The goal is to find, among 14 crystals of space group P-3m1, a crystal whose maximum zone-centre phonon frequency without LO shift is 452.2 cm⁻¹ to within 30.0 cm⁻¹. The maximum zone-centre phonon frequency without LO shift was computed with PET-OMat-S+D3(BJ) in UPET 0.3.1, candidate by candidate. For each candidate, the bulk modulus is already available from earlier calculations:

| candidate | bulk modulus (GPa) |
|---|---|
| Hf2CN4 | 176.2 |
| Sc2SeS2 | 32.7 |
| K3Cr2CuO8 | 49.2 |
| GaInS2 | 33.1 |
| SnBi2Sb2Te7 | 35.3 |
| GeSn3Se6S2 | 28.6 |
| PtSn2S6 | 42.0 |
| Sc2Zn2S5 | 54.9 |
| YSc2N3 | 185.9 |
| ZrSnSe2S2 | 36.7 |
| La2O3 | 117.7 |
| BaPb2P2 | 38.0 |
| Mg2In2Te2Se3 | 36.1 |
| Hf5Se2S8 | 41.2 |

For crystals of space group P-3m1, earlier results suggest that those with a higher bulk modulus mostly have a higher maximum zone-centre phonon frequency without LO shift too. That helps narrow down which candidate to try.

The first candidate is Hf5Se2S8, and its maximum zone-centre phonon frequency without LO shift comes out at 332.7 cm⁻¹.

Since the result is below the target, I picked a crystal with a higher bulk modulus, Sc2Zn2S5 with 54.9 GPa, and got 377.7 cm⁻¹.

Too low means going to a higher bulk modulus. For La2O3 (bulk modulus 117.7 GPa) the result is 437.6 cm⁻¹.

This one meets the target of 452.2 cm⁻¹, so the search ends here after three runs.